This search sought the share of Se replaced by S giving As2Se3 (single layer) a band gap of 1.732 eV, within 0.030 eV. All runs used LDA with GPAW 26.7.0. Before these calculations, the structures were relaxed with PBEsol. Runs were possible only at 0, 33.3, 50, 83.3 and 100 %.

Run 1 was made at 0 % and gave 1.475 eV. An initial value below the target, obtained at the limit of the range, left settings on only one side to try. Next was 50 %: 1.712 eV. The result fell inside the tolerance, so no further runs were made. The search took two runs.